## Search for a target minimum direct gap among crystals that contain oxygen

The question is which of 9 crystals that contain oxygen has a minimum direct gap of 0.7 eV, within 0.1 eV. The minimum direct gap is calculated with revPBE+D3(BJ) in GPAW 26.7.0, one candidate at a time. All calculations start from geometries that had been relaxed with PBEsol. The table below gives the known mean atomic mass of every candidate.

```json
[
  {"candidate": "Li4TeO5 (P-1)", "mean atomic mass (u)": 24},
  {"candidate": "Cd4SiSnO8 (C2/m)", "mean atomic mass (u)": 52},
  {"candidate": "K4TeO5 (P-1)", "mean atomic mass (u)": 36},
  {"candidate": "AlInCu2O4 (P-6m2)", "mean atomic mass (u)": 42},
  {"candidate": "Mg2Zn3O5 (Imm2)", "mean atomic mass (u)": 32},
  {"candidate": "SiGeO4 (P-42_1m)", "mean atomic mass (u)": 27},
  {"candidate": "LuGa2InO6 (R3)", "mean atomic mass (u)": 53},
  {"candidate": "MgZnO2 (P3m1)", "mean atomic mass (u)": 30},
  {"candidate": "ZnSiO3 (Pnma)", "mean atomic mass (u)": 28}
]
```

For crystals that contain oxygen, earlier calculations indicate that the minimum direct gap is mostly smaller where the mean atomic mass is higher. The search made use of this.

For Mg2Zn3O5, the first crystal calculated, the minimum direct gap is 1.5 eV. This is too high, so a crystal with a higher mean atomic mass is taken next: AlInCu2O4, with a mean atomic mass of 42 u. It gives 1.1 eV. Drawing a straight line through the last two points suggests a mean atomic mass of roughly 52 u, and Cd4SiSnO8, at 52 u, is the closest candidate left. Its value is 0.5 eV. The search ended without a match. Taken together, the results and the rule that guided the search place the sought crystal at a mean atomic mass between 42 u and 52 u, yet none of the remaining candidates falls within that interval. The closest value obtained was that of Cd4SiSnO8, at 0.5 eV.